Problem: from 8 crystals that contain gallium, find a crystal with an effective electron mass of 0.214 mₑ (tolerance 0.020 mₑ). The effective electron mass is computed with r2SCAN in the unnamed plane-wave code for one candidate at a time. Values of band gap, known from earlier calculations, are as follows for each candidate.

| candidate | structure | band gap (eV) |
|---|---|---|
| Ga4GeSb2Te | I-42m | 0.49 |
| AlGaIn2Sb4 | P-4m2 | 0.45 |
| MgZnAl2Ga2O8 | Imm2 | 4.31 |
| AlGaInN3 | P3m1 | 1.22 |
| GaInCu2O4 | P-3m1 | 0.80 |
| Ga2GeS | I-42d | 1.18 |
| GaIn2As2P | I-4m2 | 0.51 |
| LaYGa2O6 | R32 | 4.63 |

Earlier results for crystals that contain gallium show that those with a larger band gap mostly have a larger effective electron mass. This guides the choice of candidates.

The search begins with Ga2GeS, and the result is 0.085 mₑ.

This is too low, so a crystal with a larger band gap is taken next: AlGaInN3, with 1.22 eV. It gives 0.163 mₑ.

The last value is too low. Choosing a larger band gap leads to MgZnAl2Ga2O8, with a band gap of 4.31 eV, which gives 0.326 mₑ.

The search ends here without a result. According to the results so far and the rule that guided the search, the band gap of the wanted crystal should lie in the interval from 1.22 eV to 4.31 eV. No untried candidate has a band gap in that interval. The closest value, 0.163 mₑ, belongs to AlGaInN3.